At which pressure does the lattice parameter b of ZrHfTi2Si4 (Pmmm) reach 4.317 Å, within 0.020 Å? We answer this with calculations using PBEsol in VASP. The runs are limited to 0, 5, 10 and 20 GPa.

The first run is at 10 GPa. It gives 4.248 Å.

Our value is too low. It is known that pressure usually shortens the lattice parameters. This points to 0 GPa as the next setting. With 0 GPa, the value is 4.426 Å.

A straight line through the last two runs reaches the target at about 6.1 GPa. The nearest available setting is 5 GPa. It gives 4.326 Å.

The tolerance is met. The search took three runs in total.

All runs just described are gathered in the table below. Read it from top to bottom to follow the order of the work.

| pressure (GPa) | b (Å) |
|---|---|
| 10 | 4.248 |
| 0 | 4.426 |
| 5 | 4.326 |